Among 12 crystals that contain oxygen, I searched for one whose electronic permittivity is 4.803 to within 0.080. Each candidate was calculated separately with SG4 in VASP. I took the structures from an earlier relaxation at the r2SCAN level.

From earlier calculations I already have the band gap for every candidate, as shown in the following table.

| candidate | band gap (eV) |
|---|---|
| MgTiZnSnO6 (R3) | 2.8 |
| Sr2SnO4 (Cmce) | 2.9 |
| SrTiO3 (R3c) | 2.0 |
| Sr2TiO4 (I4/mmm) | 2.0 |
| Sr4TiSnO8 (C2/m) | 3.2 |
| CdTiO3 (R3c) | 2.5 |
| TiZn2SnO6 (R3) | 2.6 |
| CaTiO3 (R3c) | 2.8 |
| MgTiO3 (R3c) | 3.4 |
| Mg2TiSnO6 (R3) | 3.2 |
| Nb2O5 (C2/m) | 2.3 |
| HfGeN2O (Cc) | 3.5 |

I guide the choice by a trend seen in earlier results for crystals that contain oxygen: those with a larger band gap mostly have a lower electronic permittivity.

Starting candidate: TiZn2SnO6, result 5.349. The result is above the target. Next came Sr2SnO4, with a larger band gap of 2.9 eV, which gave 3.966. The result is below the target. Next came MgTiZnSnO6, with a smaller band gap of 2.8 eV, which gave 4.814. This is the crystal the search was meant to find, and no further candidates need checking.